# NaInCl4 (R-3m): reaching a target volume per atom by varying the pressure

For NaInCl4 (R-3m), the pressure is changed until the volume per atom comes to 22.345 Å³, within 0.100 Å³. Method: PBE+D3(BJ). Program: CP2K 2026.2. Runs are available only at 0, 1.5, 3 and 4.5 GPa.

Starting at 0 GPa gives 24.003 Å³. Current value: too high. It is known that pressure lowers the volume per atom. That points to 1.5 GPa, which gives 23.056 Å³. A straight line through the last two runs reaches the target at about 2.6 GPa. The nearest setting available is 3 GPa. It gives 22.279 Å³. Result: 3 GPa, with 22.279 Å³. This meets the target.